I want to know at what strain along [010] under uniaxial stress the uniaxial stress of HfO2 (Pca2_1) comes to -4.04 GPa, within 0.50 GPa, and I determine this from PBEsol calculations run in VASP 6.6.1. The settings open to me are -1.6, -0.8, +0.8 and +1.6 %. Nothing in between can be run.

Starting point: -1.6 %, with a result of -5.13 GPa. The value so far is too low. Since more stretching needs more tensile stress, I moved to +0.8 %, which gave 2.66 GPa. The results at -1.6 % and +0.8 % lie on either side of the target, so the next setting is -0.8 %. It yields -2.59 GPa. Conclusion: no available setting gives -4.04 GPa within tolerance. The results for -1.6 % and -0.8 %, which sit next to each other, fall on either side of it. -1.6 % comes closest with -5.13 GPa. Interpolating linearly between the two, I expect the target at about -1.26 %.